A search over the pressure for a given density of NiSb2O6 (P-31m)

The exercise asked at which pressure the density of NiSb2O6 (P-31m) reached 6.69 g/cm³, within 0.01 g/cm³. Calculations with PBEsol in the unnamed code were used to answer it. Runs could be carried out only at 0, 1.5, 3, 4.5 and 6 GPa, so the search was restricted to these settings.

The search started with a run at 6 GPa, which gave 6.76 g/cm³. At this stage the value was too high. It is known that pressure raises the density. The search therefore continued with 3 GPa, and the result was 6.63 g/cm³. A straight line through the last two runs reached the target at about 4.4 GPa. The nearest available setting was 4.5 GPa, which gave 6.70 g/cm³. This fell within the tolerance, so the search was complete after three runs.